**Picking a crystal from crystals of space group P-4m2 that contain selenium by its elastic constant C13**

The question is which of 10 crystals of space group P-4m2 that contain selenium has an elastic constant C13 of 45.2 GPa, within 0.7 GPa. I calculated candidates one at a time using r2SCAN in the unnamed code. For each candidate, the mean nearest-neighbour distance from earlier calculations is as follows.

| candidate | mean nearest-neighbour distance (Å) |
|---|---|
| InAgSe2 | 2.625 |
| Cd2SeO | 2.383 |
| LiGa3As2Se2 | 2.453 |
| InCuSe2 | 2.473 |
| MgCdSe2 | 2.596 |
| Zn2TeSe | 2.523 |
| Al3CuP2Se2 | 2.384 |
| Ga3CuAs2Se2 | 2.427 |
| Zn2SeS | 2.373 |
| Zn2SeO | 2.174 |

In earlier results for crystals of space group P-4m2 that contain selenium, the elastic constant C13 is mostly lower when the mean nearest-neighbour distance is larger. This trend guides the choice.

The search starts at Ga3CuAs2Se2, whose elastic constant C13 is 53.4 GPa.

Above the target, so I went to a larger mean nearest-neighbour distance. InCuSe2 (2.473 Å) gives 52.0 GPa.

Since the result is above the target, I picked Zn2TeSe, with a larger mean nearest-neighbour distance of 2.523 Å. Its result is 44.8 GPa.

This is the crystal I was looking for, so the search ends here.